A target mean nearest-neighbour distance among crystals that contain vanadium

This section searches 9 crystals that contain vanadium for a mean nearest-neighbour distance of 1.80 Å, with a tolerance of 0.03 Å. Each candidate is calculated in turn with PET-OMAD-S using UPET.

The candidates and their known mean atomic mass are listed in the table below.

| candidate | mean atomic mass (u) |
|---|---|
| ZrTi2VSi4 (Pmm2) | 43.8 |
| TaNbV2O10 (Pm) | 38.3 |
| HfV5CN5 (P3m1) | 42.9 |
| VWN2 (Imm2) | 65.7 |
| V3Au (Cu3Au type) | 87.4 |
| ZrTiV2Si4 (Pm) | 44.2 |
| VSi2 (I4/mmm) | 35.7 |
| Ta2V3MoC6 (P3m1) | 56.9 |
| V2O5 (Cmmm) | 26.0 |

Earlier results for crystals that contain vanadium show that those with a higher mean atomic mass mostly have a larger mean nearest-neighbour distance. This guides the choice of candidates. For VWN2, the first candidate, the calculation gives 2.11 Å. To bring the value down, the next candidate is ZrTiV2Si4, with a lower mean atomic mass of 44.2 u. Its result is 2.46 Å. Against the rule of thumb, the result for ZrTiV2Si4 lies further from the target. The mean atomic mass alone does not determine the outcome, so the search proceeds. Because the result is too high, VSi2 is calculated next. Its mean atomic mass of 35.7 u is lower, and it yields 2.53 Å. The result for VSi2 moved away from the target, against the rule of thumb, so the mean atomic mass does not account for everything. The search continues. Because the result is too high, V2O5 is calculated next. Its mean atomic mass of 26.0 u is lower, and it yields 1.80 Å. This crystal fulfils the condition, which concludes the search.